Setting the effective electron mass of YScSi2O7 (C2) through the biaxial strain in the (100) plane

For YScSi2O7 (C2), the aim is to find the biaxial strain in the (100) plane at which the effective electron mass becomes 1.82 mₑ, within 0.01 mₑ. This was done with PBEsol, using Quantum ESPRESSO. I should say that runs are possible at -0.8, 0, +0.8 and +1.6 % and at nothing in between.

The first setting tried was 0 %, and it gave 1.84 mₑ.

This is above the target, but a single run doesn't show which way to move. A second run at -0.8 % gave 1.79 mₑ.

The two neighbouring settings -0.8 % and 0 % give results on either side of 1.82 mₑ, and neither is within the tolerance. The better of them is 0 %, with 1.84 mₑ. A straight line between the two results meets the target at about -0.32 %, which falls between the available settings.